A search through crystals of three elements for a specific transverse speed of sound

To find which of 10 crystals of three elements has a transverse speed of sound of 1.51 km/s within 0.09 km/s, I calculated the transverse speed of sound for one candidate at a time with PET-OMAD-S in UPET.

From earlier calculations we already know the mean nearest-neighbour distance of each candidate:

```
candidate  structure  mean nearest-neighbour distance (Å)
Ti3InC         Pm-3m                                 2.27
Sr2NCl          R-3m                                 2.72
ZrSnSe4          I-4                                 2.54
K3Cu3As2        R-3m                                 2.74
Ba5Br8Cl2       P4/n                                 3.19
Cu3AgPt2        Amm2                                 2.61
ZrTiC2          Pmmn                                 2.20
Hg4TeSe3       P-43m                                 2.69
ZrHf3Si4          Pm                                 2.57
TaNbAs2         R-3m                                 2.61
```

Looking at earlier results for crystals of three elements, the ones with a larger mean nearest-neighbour distance mostly show a lower transverse speed of sound, so the mean nearest-neighbour distance serves as a guide in the choice.

I started with Sr2NCl, which gives 2.71 km/s. To bring the value down, the next candidate needs a larger mean nearest-neighbour distance. That is Ba5Br8Cl2, with 3.19 Å, which gives 1.51 km/s. So this crystal is the one, found after two runs.